### A search among crystals that contain nickel for a chosen density

Among 16 crystals that contain nickel, I looked for one with a density of 19.7 g/cm³, within 0.3 g/cm³, calculating the density with EAM in LAMMPS for one candidate at a time.

The mean atomic mass is already known for every candidate and is listed below:

```
candidate	structure	mean atomic mass (u)
Fe4Ni	Fmmm	56
CoNi2Pt12	I4/m	168
Co3Ni3WMo	P-6m2	79
Fe2Co5NiPt8	I-42m	127
Fe2CoNi3Pt2	Pmm2	92
NiCu7Ag2Pt2	Pmm2	92
Fe4Ni7Pt5	P-4m2	101
FeCoNiPd	Pmm2	70
Fe2Co3Ni	Pmm2	58
Fe5Co3Ni2	Cmmm	57
Co3NiPd4	R-3m	83
Fe3CoNi5Pd3	Pmm2	70
FeNi2	Pmmm	58
FeCo3Ni3Pd2	P31m	69
ZrNi3	Cu3Au type	67
Fe3Ni2Pt	C2/m	80
```

The search was guided by a trend seen in earlier results for crystals that contain nickel, namely that a higher mean atomic mass mostly comes with a higher density.

1. The first calculation, for ZrNi3, gave 8.7 g/cm³.
2. The result being too low, the next candidate was CoNi2Pt12, which has a higher mean atomic mass (168 u). It gave 19.7 g/cm³.

This is the crystal I was looking for, so the search ends here.